The strain normal to the plane of GaInO3 (P6_3/mmc) was to be brought to -1.4 %, within 0.2 %, by choice of the biaxial strain in the (0001) plane. The runs used r2SCAN in the unnamed plane-wave code. The set of settings was fixed in advance at -1.6, -0.8, +0.8 and +1.6 %, so runs could be made at these values only.

The first run, at +0.8 %, gave -0.8 %.

So far the value had been too high. It is known that a crystal that is stretched in a plane usually gets thinner across it. On that basis +1.6 % was chosen next, and it gave -1.5 %.

This was within the tolerance, and the search ended after two runs.

The runs, interpolated, placed an exact -1.4 % near +1.486 %.